Among 10 films that contain silicon, one with an ionisation energy of 6.6 eV within 0.1 eV is sought. Candidates are calculated one after another using PBEsol in SIESTA 5.4.2. The crystal structures were relaxed beforehand with PBE. Earlier calculations give the band gap of each candidate, as listed in the following table.

```
candidate       crystal structure              film  band gap (eV)
ZrSiC2(11-20)                 R3m             9.9 Å           0.74
SiSnC2(11-20)                P3m1             6.7 Å           0.72
Si2N2O(010)                Cmc2_1             8.3 Å           2.90
In2Si2O7(110)                C2/m             5.2 Å           1.76
Sc2Si2O7(110)                C2/m             5.1 Å           3.53
Si3Ge(100)                     C2  10.1 Å, H-capped           0.33
Si3N4(0001)                P6_3/m             7.3 Å           1.73
SiGeO4(100)                  P2_1            13.2 Å           0.98
Sc2TiSiO7(010)                 Cm            13.1 Å           3.70
SiGe(010)                    Imm2  17.8 Å, H-capped           0.84
```

Earlier calculations on films that contain silicon indicate that band gap and ionisation energy mostly rise together: a larger band gap usually accompanies a higher ionisation energy. The candidates are chosen accordingly. The search begins with Si3Ge(100), whose ionisation energy comes out as 4.2 eV. This is too low, so a crystal with a larger band gap is taken next: Si2N2O(010), whose band gap is 2.90 eV. It gives 6.6 eV. The result matches the target of 6.6 eV within the tolerance, so this is the crystal that was looked for.